**Search over biaxial strain in the (0001) plane for a target mean nearest-neighbour distance of GaSb (wurtzite)**

The aim is a mean nearest-neighbour distance of 2.603 Å for GaSb (wurtzite), within 0.001 Å, and the biaxial strain in the (0001) plane needed for it is determined by calculation (PET-OMAD-S+D3(BJ), UPET). For this question, results can be obtained at -1, -0.5, 0, +0.5 and +1 % only.

A first run was made at +0.5 %, giving 2.618 Å. Because stretching a crystal usually moves its atoms apart, a value that is too high indicates on which side the next setting should lie. The run is therefore made with −0.5 %. It gives 2.603 Å. The value is accepted, since it falls within the tolerance of the target. The search ends after two runs.